Finding a crystal with the wanted shear modulus among crystals of four elements

The aim is to find, among 10 crystals of four elements, one whose shear modulus is 43.8 GPa to within 5.0 GPa. Each candidate is calculated in turn with PBEsol, using VASP. We already have the formation energy for all candidates from earlier calculations. Here they are:

\begin{tabular}{lr}
\hline
candidate & formation energy (eV/atom) \\
\hline
Al2GaIn3Sb6 (P-4m2) & -0.076 \\
Mg3ZnS2O2 (Cmmm) & -1.535 \\
HfSi4GeN8 (F-43m) & -1.006 \\
AlCd2CuTe4 (I-42m) & -0.324 \\
InAuPdSb (P3m1) & -0.339 \\
KMgBO3 (P6\_3/mmc) & -2.453 \\
Hf2NbC2N (I4mm) & -1.239 \\
BaZr2SnO6 (Pmm2) & -2.960 \\
AlGa2As2P (I-4m2) & -0.374 \\
Zn2Cd3Hg3Se8 (Cmm2) & -0.439 \\
\hline
\end{tabular}

Earlier results for crystals of four elements show that those with a higher formation energy mostly have a lower shear modulus, which helps choose where to look next.

First up is InAuPdSb, with a shear modulus of 30.0 GPa. That is too low, so a crystal with a lower formation energy is next: AlGa2As2P, whose formation energy is −0.374 eV/atom. It gives 44.6 GPa. That meets the target: AlGa2As2P gives 44.6 GPa, close enough to 43.8 GPa. This took two runs.